Screening crystals that contain arsenic by minimum direct gap

Which of 11 crystals that contain arsenic has a minimum direct gap of 1.999 eV, within 0.060 eV? I worked through them one at a time with HSE06 calculations in VASP 6.6.1. The crystal structures come from a prior r2SCAN relaxation. For each candidate I already had the mean atomic mass, shown in this table.

| candidate | mean atomic mass (u) |
|---|---|
| AlGaIn8As10 (Cm) | 88.22 |
| AlAs (Pa-3) | 50.95 |
| GaAlAs2 (Pmn2_1) | 61.64 |
| Y3AgAs2Te2 (P-4m2) | 97.45 |
| GaIn3As4 (R3m) | 89.23 |
| B2SbAs (P-4m2) | 54.58 |
| In4As3P (R3m) | 89.38 |
| Al2InAsP2 (P3m1) | 50.94 |
| Ga2AsP (P-4m2) | 61.34 |
| Zn2Sn2As3P (C2) | 77.99 |
| B5Sb2AsP2 (R3m) | 43.44 |

For crystals that contain arsenic, earlier results show that those with a higher mean atomic mass mostly have a smaller minimum direct gap, so I used that to guide the choice. For Al2InAsP2, my first candidate, the minimum direct gap is 2.518 eV. This is too high, so a crystal with a higher mean atomic mass is next: GaAlAs2, with 61.64 u. It gives 1.843 eV. A straight line through the last two results puts the target at a mean atomic mass of about 59.17 u. Of the candidates left, Ga2AsP comes nearest with 61.34 u, and it gives 1.989 eV. That does it: Ga2AsP gives 1.989 eV, close enough to 1.999 eV. It took three runs.